# Search among crystals of space group Pm-3m that contain chlorine for a target lattice parameter a

This search runs through 10 crystals of space group Pm-3m that contain chlorine one at a time, calculating the lattice parameter a with PBEsol in GPAW, until one gives 5.64 Å within 0.06 Å. Candidates, with their mean atomic mass as already known:

| candidate | mean atomic mass (u) |
|---|---|
| NaLi3Cl4 | 23 |
| Na4BrCl3 | 35 |
| Ca3PCl3 | 37 |
| Tl4Br3Cl | 137 |
| Na4Br3Cl | 46 |
| Tl4BrCl3 | 125 |
| Na4ClF3 | 23 |
| Li4Cl3F | 19 |
| Na4Cl3F | 27 |
| Na3LiCl4 | 27 |

Among crystals of space group Pm-3m that contain chlorine, a higher mean atomic mass has mostly gone with a larger lattice parameter a in earlier results. The search uses this as a guide.

For Tl4BrCl3, the first candidate, the lattice parameter a is 6.39 Å. Above target, so the next candidate is Na4Br3Cl, with a lower mean atomic mass of 46 u. It gives 5.85 Å. The result exceeds the target. Next comes Na4Cl3F, whose mean atomic mass is lower at 27 u. Result: 5.44 Å. Since the value is below the target, the search moves to a higher mean atomic mass. Ca3PCl3, at 37 u, yields 5.62 Å. The search ends with this crystal.